For PtRh (R-3m), the biaxial strain in the (10-10) plane is varied until the mean nearest-neighbour distance is 2.6887 Å within 0.0060 Å. Each run is a SevenNet-l3i5 calculation in SevenNet 0.13.0. Possible settings: -4.5, -3, -1.5 and 0 % only.

A first calculation at −1.5 % yields 2.7314 Å. Next run: −4.5 %, chosen because the value is too high and stretching a crystal usually moves its atoms apart. It gives 2.6482 Å. By a straight line through the last two points, the target lies at about −3.0 %. The run at −3 %, the closest setting available, gives 2.6898 Å. The search ends with this run, as the result lies within the tolerance.

Runs described so far, listed in the order made:

| strain (%) | mean nearest-neighbour distance (Å) |
|---|---|
| −1.5 | 2.7314 |
| −4.5 | 2.6482 |
| −3 | 2.6898 |